**Finding the thickness of a film with (001) faces at which HfMoSi (Pnma) reaches a target density of states near the Fermi level**

For HfMoSi (Pnma), the aim is to find the thickness of a film with (001) faces at which the density of states near the Fermi level comes to 0.937 states/eV per atom, within 0.020 states/eV per atom, using PBE calculations in Quantum ESPRESSO 7.5. Within this work, runs are possible at 4.1, 8.2, 12.3 and 16.4 Å and at no other settings.

First, 12.3 Å is tried, giving 0.539 states/eV per atom. The value is too low. Which way to move is not yet known from one run, so 8.2 Å is tried next and gives 0.639 states/eV per atom. Moving on in the same direction, the next run is at 4.1 Å and gives 0.932 states/eV per atom. With this value inside the tolerance, the search is complete after three runs.

The complete set of runs, arranged in the order in which they were made, is given in the table that follows.

| thickness (Å) | DOS within 0.2 eV of the Fermi level (states/eV per atom) |
|---|---|
| 12.3 | 0.539 |
| 8.2 | 0.639 |
| 4.1 | 0.932 |